# Finding the biaxial strain in the (001) plane that gives MnCoNi2 (Pmmm) a chosen strain normal to the plane

This section finds the biaxial strain in the (001) plane at which MnCoNi2 (Pmmm) has a strain normal to the plane of 0.80 %, within 0.10 %. The runs use PBEsol in VASP. The available runs are limited to -1.5, -0.75, +0.75 and +1.5 %.

The first setting is +1.5 %. It gives −0.83 %. So far the value is too low. It is known that a crystal that is stretched in a plane usually gets thinner across it. The search therefore moves to −0.75 %, which gives 0.48 %. By a linear estimate from the last two runs, the target lies at about −1.30 %. The next run is at −1.5 %, the closest setting. It gives 1.00 %. Neither −1.5 % nor −0.75 % reaches 0.80 % within the tolerance, though the target lies between their results. These two settings are neighbours, so no setting fits. Of the two, −1.5 % is closer, with 1.00 %. A straight line through both results meets the target near −1.21 %.